The question is which of 11 crystals of space group R3 has a band gap of 2.4 eV, within 0.2 eV. Candidates were calculated one after another with LDA using GPAW 26.7.0.

The following table gives the volume per atom of the candidates, taken from earlier calculations.

```
candidate,volume per atom (Å³)
MnCr3Si4,11.376
Ru4Si3Ge,12.989
AlGa3O6,9.367
Al3GaO6,8.723
MgSi2GeO6,11.163
Zn6TeSe5,22.305
Mg2HfGeO6,10.239
Co4Si3Ge,10.690
Os4Si3Ge,13.413
Ni3SeS,13.221
Zn2SiSnO6,9.527
```

Earlier results for crystals of space group R3 show that those with a larger volume per atom mostly have a smaller band gap. This relation was used to guide the choice of candidates.

The search was begun with Os4Si3Ge, for which 0.4 eV was obtained. Too low a result led to the choice of a crystal with a smaller volume per atom, namely AlGa3O6 (9.367 Å³), which yielded 3.4 eV. According to a linear estimate, a volume per atom of about 10.716 Å³ is required. The nearest candidate left is Co4Si3Ge, at 10.690 Å³, which gave 0.0 eV. A straight line through the last two results indicates a volume per atom near 9.756 Å³. Among those left, Zn2SiSnO6 (9.527 Å³) is nearest and gave 2.4 eV. Since the result corresponds to the target of 2.4 eV, this crystal was taken as the one sought.